Calculations with Tersoff in LAMMPS were used to find the biaxial strain in the (0001) plane that brings the density of SiGe (P6_3mc) to 4.120 g/cm³ within 0.010 g/cm³. The computed settings are restricted to -4.5, -3, -1.5 and 0 %.

At -4.5 %, the first calculation yields 4.207 g/cm³.

It is known that stretching a crystal usually lowers its density. As the value so far is too high, the next run used -1.5 % and yielded 4.023 g/cm³.

A straight line through the last two runs reaches the target at about -3.1 %. The nearest available setting is -3 %, which gives 4.115 g/cm³.

With 4.115 g/cm³ at -3 %, the target of 4.120 g/cm³ is reached. The search took three runs.